The target is a minimum direct gap of 3.59 eV for Li2TaNbO6 (R3), within 0.01 eV. To find the biaxial strain in the (0001) plane that gives it, runs with PBE in VASP 6.6.1 were made. For this search, the permitted settings are -2, -1, 0, +1 and +2 % and no others.

A first run at 0 % results in 3.55 eV. Too low so far. A single run cannot show the direction, so the next run is at -1 %, which gives 3.57 eV. The last two runs, joined by a straight line, point to about -2.0 %. Taking the nearest setting, -2 %, gives 3.59 eV. Since the result falls within the tolerance of the target, the search ends.